### Search for a target effective electron mass among crystals of space group R-3m

Which of 11 crystals of space group R-3m has an effective electron mass of 1.071 mₑ, within 0.020 mₑ? The effective electron mass is calculated with LAK in VASP, one candidate at a time. The geometries were taken from an earlier relaxation with PBE. The minimum direct gap of each candidate, known from earlier calculations, is listed below.

```
candidate	minimum direct gap (eV)
SnSiO4	3.348
Sc2Ga2InN5	2.139
Si3Ge3N8	2.619
Sc3AlN4	2.151
BaMgSe2	2.890
MgPb3Se4	1.241
ScInN2	3.142
YbZnS2	3.589
Zr3Hf2O10	4.272
HgPb3Se4	1.045
Mg3Zn2O5	3.125
```

The choice is guided by earlier results for crystals of space group R-3m, in which a larger minimum direct gap mostly coincides with a larger effective electron mass.

Starting with HgPb3Se4, the result is 0.235 mₑ. This is too low, so a crystal with a larger minimum direct gap is next: Zr3Hf2O10, with a minimum direct gap of 4.272 eV. It gives 1.078 mₑ. The crystal matches the target value 1.071 mₑ within the tolerance, which ends the search.